# Finding the strain along [100] under uniaxial stress that gives CdSbS2Br (C2/m) a chosen electronic permittivity

Here the strain along [100] under uniaxial stress serves as the setting to be tuned. The goal is an electronic permittivity of 9.211 for CdSbS2Br (C2/m), within 0.010, as calculated with PBEsol in the unnamed code. Runs could be carried out at -3, -1.5, 0 and +1.5 % and at no other setting.

Starting at 0 %, the calculation returns 9.132. This value is too low. A single run does not show which way to go, so a second run is made at -1.5 %. It gives 9.209. The result meets the target of 9.211 within the tolerance. No further run is needed, and the search ends after two runs.